Searching among crystals of three elements for a chosen maximum zone-centre phonon frequency without LO shift

Among 9 crystals of three elements, is there one whose maximum zone-centre phonon frequency without LO shift comes to 218.9 cm⁻¹, within 20.0 cm⁻¹? The maximum zone-centre phonon frequency without LO shift of each candidate is worked out in turn, using PET-OMat-S in UPET 0.3.1.

Earlier calculations already give the volume per atom of each candidate, as the table below shows.

```
candidate	structure	volume per atom (Å³)
CdFe3Sn	R3m	15.997
Cd2SeS	R3m	27.976
Mo2AsP	Pmc2_1	15.563
CuAgBr2	R3m	26.779
Y5Ga2N7	R3m	16.585
Cu3AsP	Pmm2	16.372
WMoC	P3m1	12.632
ZnPbSe2	I4/mcm	24.242
SnTeO4	Cmmm	13.751
```

Among crystals of three elements, a larger volume per atom has usually gone together with a lower maximum zone-centre phonon frequency without LO shift. That pattern steers the search.

First up is WMoC: its maximum zone-centre phonon frequency without LO shift comes out at 616.1 cm⁻¹. The last result is too high. Going to a larger volume per atom means ZnPbSe2, with 24.242 Å³, and its result is 209.3 cm⁻¹. This is the crystal being sought, so the search ends here.